## Adjustment of strain along [100] under uniaxial stress to set the mean nearest-neighbour distance of IrRu4W (Amm2)

Question: at which strain along [100] under uniaxial stress does the mean nearest-neighbour distance of IrRu4W (Amm2) reach 2.636 Å, within 0.003 Å? The answer is obtained from revTPSS calculations in VASP. Calculations are available only at -3.6, -2.4, -1.2 and 0 %.

Run 1: −2.4 %, result 2.620 Å. The result is too low. The next setting, 0 %, was taken on the side indicated by the fact that stretching a crystal usually moves its atoms apart. It gave 2.655 Å. A straight line through the last two results puts the target near −1.3 %. At −1.2 %, the nearest setting available, the value is 2.637 Å. This satisfies the tolerance for the target value 2.636 Å, and the search ends after three runs.

Complete list of runs, in order of execution:

```
strain (%),mean nearest-neighbour distance (Å)
-2.4,2.620
0,2.655
-1.2,2.637
```